## Search over thickness of a film with (100) faces for a target work function of HfSi (Pnma)

The question was at which thickness of a film with (100) faces the work function of HfSi (Pnma) reached 2.662 eV, within 0.010 eV. I answered it with calculations using r2SCAN in GPAW. Runs were possible at 3.4, 6.8, 10.2 and 13.7 Å and at no other settings.

At 10.2 Å, the first result was 2.689 eV. The value was above the target, but a single run gave no direction, so I tried 6.8 Å as well. That gave 2.768 eV. That moved away from the target, so I went to the other side, to 13.7 Å, which gave 2.665 eV. The result was within the tolerance, which ended the search after three runs.